## Matching a target density within a set of crystals of space group R3m

We want to find which of 13 crystals of space group R3m has a density of 5.02 g/cm³, within 0.20 g/cm³. We calculate the density for one candidate at a time with r2SCAN in VASP. The following table gives the mean atomic mass for each candidate, which is known before the search.

<table>
<tr><th>candidate</th><th>mean atomic mass (u)</th></tr>
<tr><td>SnPb4TeS4</td><td>120</td></tr>
<tr><td>LuScO3</td><td>54</td></tr>
<tr><td>Al4SbAs3</td><td>57</td></tr>
<tr><td>Al2PN</td><td>25</td></tr>
<tr><td>Cd3PbSe4</td><td>108</td></tr>
<tr><td>Si5Sn3Pb6</td><td>124</td></tr>
<tr><td>Al2In5Sb2As5</td><td>89</td></tr>
<tr><td>MgGaInO4</td><td>39</td></tr>
<tr><td>Ti4VC2N3</td><td>31</td></tr>
<tr><td>NbSiC2</td><td>36</td></tr>
<tr><td>Ta2Nb2VC5</td><td>66</td></tr>
<tr><td>ZnHg7Te5Se3</td><td>147</td></tr>
<tr><td>RbSe3Cl</td><td>72</td></tr>
</table>

The choice follows a trend from earlier results. In crystals of space group R3m, the density is mostly higher when the mean atomic mass is higher. Our first calculation treats Al4SbAs3 and gives a density of 3.86 g/cm³. With the result below the target, we turn to a higher mean atomic mass. The candidate Al2In5Sb2As5 has a mean atomic mass of 89 u and gives 5.15 g/cm³. The search stops here, after two runs, because this crystal meets the target closely enough.